We look for a crystal with a minimum direct gap of 2.8 eV, give or take 0.1 eV, among 12 crystals that contain tin. The minimum direct gap is computed for one candidate after another, with SCAN in GPAW. The geometries come from an earlier relaxation with PBEsol.

We already have the mean atomic mass for all candidates, as listed below.

```
candidate  structure  mean atomic mass (u)
Si2SnO6           C2                    30
SnO2          P6_322                    50
ZnCdSn2O6         R3                    51
Sn2Se3S           C2                    84
SnO2          P6_222                    50
Li4SnO4          P-1                    23
GeSnO4        Pmn2_1                    43
SiSn        wurtzite                    73
Li8SnO6          R-3                    18
Si2GeSnO8         P2                    31
Si3SnO8           C2                    28
ZrSnO4          Cmmm                    46
```

In earlier results for crystals that contain tin, the ones whose mean atomic mass is higher mostly have a minimum direct gap that is smaller, so the mean atomic mass is a useful guide here.

The search begins with Si3SnO8. Its minimum direct gap is 4.2 eV.

The result is too high, so the next mean atomic mass should be higher. SnO2 (P6_322) has 50 u. It gives 2.7 eV.

That fits the target of 2.8 eV, so this crystal is the answer.